Which of 14 films with (110) faces has an ionisation energy of 6.407 eV, within 0.100 eV? To find out, we calculate the ionisation energy of one candidate after another with PBE in GPAW.

For each candidate, the mean nearest-neighbour distance is already known from previous calculations. The values are:

```json
[
  {"candidate": "LiCl(110)", "crystal structure": "rock salt", "film": "20.0 Å", "mean nearest-neighbour distance (Å)": 2.496},
  {"candidate": "YPbPSe(110)", "crystal structure": "P4/mmm", "film": "5.9 Å", "mean nearest-neighbour distance (Å)": 2.804},
  {"candidate": "NaLiCl2(110)", "crystal structure": "–", "film": "8 Å, Li at the surface", "mean nearest-neighbour distance (Å)": 2.529},
  {"candidate": "In2Ge2O7(110)", "crystal structure": "C2/m", "film": "15.9 Å", "mean nearest-neighbour distance (Å)": 1.852},
  {"candidate": "LiPS3(110)", "crystal structure": "C2/m", "film": "11.3 Å", "mean nearest-neighbour distance (Å)": 2.127},
  {"candidate": "CdSe(110)", "crystal structure": "zinc blende", "film": "13.2 Å", "mean nearest-neighbour distance (Å)": 2.635},
  {"candidate": "CdO(110)", "crystal structure": "zinc blende", "film": "9.1 Å", "mean nearest-neighbour distance (Å)": 2.162},
  {"candidate": "BN(110)", "crystal structure": "zinc blende", "film": "9.0 Å", "mean nearest-neighbour distance (Å)": 1.526},
  {"candidate": "BaTe(110)", "crystal structure": "rock salt", "film": "7.5 Å", "mean nearest-neighbour distance (Å)": 3.478},
  {"candidate": "Pb2ClOF(110)", "crystal structure": "Cmme", "film": "8.0 Å", "mean nearest-neighbour distance (Å)": 2.400},
  {"candidate": "LiMgAs(110)", "crystal structure": "half-Heusler", "film": "6.6 Å", "mean nearest-neighbour distance (Å)": 2.630},
  {"candidate": "PbSe(110)", "crystal structure": "rock salt", "film": "19.8 Å", "mean nearest-neighbour distance (Å)": 2.984},
  {"candidate": "CdS(110)", "crystal structure": "zinc blende", "film": "12.6 Å", "mean nearest-neighbour distance (Å)": 2.515},
  {"candidate": "NaCl(110)", "crystal structure": "rock salt", "film": "10.0 Å", "mean nearest-neighbour distance (Å)": 2.766}
]
```

Among films with (110) faces, a larger mean nearest-neighbour distance has mostly gone together with a lower ionisation energy in earlier results. The search uses this as a guide.

The first candidate is In2Ge2O7(110), and its ionisation energy comes out as 7.369 eV. Since the value is too high, the next candidate is CdO(110), with a larger mean nearest-neighbour distance of 2.162 Å. Its result is 5.636 eV. A straight line through the last two results places the target at a mean nearest-neighbour distance of about 2.024 Å. The closest remaining candidate is LiPS3(110) (2.127 Å), which gives 6.431 eV. This crystal therefore meets the requirement, which completes the search.